The question is which of 10 crystals that contain indium has an elastic constant C12 of 139 GPa, within 4 GPa. The elastic constant C12 is calculated with MACE-MPA-0 in MACE, one candidate at a time.

The candidates and their mean nearest-neighbour distance, as known from earlier calculations, are set out below.

| candidate | mean nearest-neighbour distance (Å) |
|---|---|
| InCu2AgAu2 (I4mm) | 2.6992 |
| In3SbN2 (I-4m2) | 2.3245 |
| RbHf2InO6 (P4/mmm) | 2.1675 |
| ZnIn2GeO6 (P-6m2) | 1.9849 |
| Al2Ga3InP3N3 (P31m) | 2.0794 |
| Mn2InAu (P4/mmm) | 2.8020 |
| Ga2In3Sb5 (R3m) | 2.7585 |
| Na2InSn (P6_3/mmc) | 3.1372 |
| YScIn2O6 (P-3m1) | 2.1522 |
| GaInSb2 (P4/mmm) | 2.9802 |

Earlier results for crystals that contain indium show that those with a larger mean nearest-neighbour distance mostly have a lower elastic constant C12, and this trend guided the choice.

1. Starting with Na2InSn, the calculation gives an elastic constant C12 of 29 GPa.
2. Too low a value calls for a smaller mean nearest-neighbour distance, so ZnIn2GeO6, with 1.9849 Å, follows and gives 141 GPa.

Its result meets the target of 139 GPa within the tolerance, which identifies it as the crystal sought.